# Searching crystals of space group R3 for a target degree of spin polarisation near the Fermi level

Which of these 10 crystals of space group R3 has a degree of spin polarisation near the Fermi level of 39.9 %, to within 3.0 %? We find out by calculating candidates one after another with PBEsol in Quantum ESPRESSO. The geometries were taken as relaxed with PBE, a different method from the one used for these results.

The mean atomic mass of each candidate is already known and is listed below.

| candidate | mean atomic mass (u) |
|---|---|
| LaFe2SbO6 | 47 |
| FeRuBi2O6 | 67 |
| MnSnTe3 | 111 |
| Li2NbOsO6 | 39 |
| TiCr3O6 | 30 |
| MnSnSe3 | 82 |
| Co3RuSi3Ge | 54 |
| Nb3CoAgMo3 | 92 |
| Fe2RuBiO6 | 52 |
| MnFeBi2O6 | 62 |

Within crystals of space group R3, the degree of spin polarisation near the Fermi level is mostly lower when the mean atomic mass is higher, based on earlier results. We lean on that here.

For the first candidate, TiCr3O6, the degree of spin polarisation near the Fermi level is 95.4 %. Above target, so on to FeRuBi2O6, where the mean atomic mass is higher (67 u). It gives 40.8 %. The search ends here after two runs: FeRuBi2O6 gives 40.8 %, within tolerance of the target of 39.9 %.